### Tuning the minimum direct gap of Cd5SeS4 (Cm) by biaxial strain in the (010) plane

We run SIESTA with AM05 at several values of the biaxial strain in the (010) plane until the minimum direct gap of Cd5SeS4 (Cm) lies within 0.02 eV of 0.86 eV. A relaxation with r2SCAN precedes these calculations and fixes the structures. We restrict the calculations to the settings 0, +1, +2 and +3 %, since the setup admits no others.

At 0 %, the first calculation yields 1.06 eV. With the first setting at the edge of the range and its value too high, the search has only one direction to go. It proceeds to +1 %, which gives 0.97 eV. A straight line through the two latest runs points to about +2.2 %. The closest available setting, +2 %, returns 0.87 eV. This lies within the tolerance, and the search ends after three runs.